We're looking among 12 crystals of space group Pm-3m that contain nitrogen for one with a shear modulus of 133 GPa, to within 2 GPa. We work through them one by one, using MACE-MPA-0 in MACE 0.3.16. For each candidate, the formation energy is already known from earlier calculations, as shown in the table.

| candidate | formation energy (eV/atom) |
|---|---|
| Zr4CN3 | -1.583 |
| Fe3NiN | -0.094 |
| Ti3InN4 | -1.055 |
| Sc3InN | -1.150 |
| Sc3GaN | -1.185 |
| Sc3AlN | -1.104 |
| V3InN4 | -0.388 |
| ZrTi3N4 | -1.694 |
| ZnFe3N | -0.146 |
| Hf3InN4 | -1.193 |
| Nb4CN3 | -0.806 |
| Sc3TlN | -1.080 |

For crystals of space group Pm-3m that contain nitrogen, a higher formation energy has mostly gone with a lower shear modulus in earlier results, so that's a useful guide here.

We start with Ti3InN4, and its shear modulus comes out at 126 GPa. Since the result is below the target, we pick Sc3GaN with its lower formation energy of -1.185 eV/atom. That gives 90 GPa. So Sc3GaN took us further from the target, even though formation energy said otherwise. Formation energy is only a rough guide, and the search continues. Since the result is below the target, we pick ZrTi3N4 with its lower formation energy of -1.694 eV/atom. That gives 134 GPa. So the search stops here: this crystal is the one, found after three runs.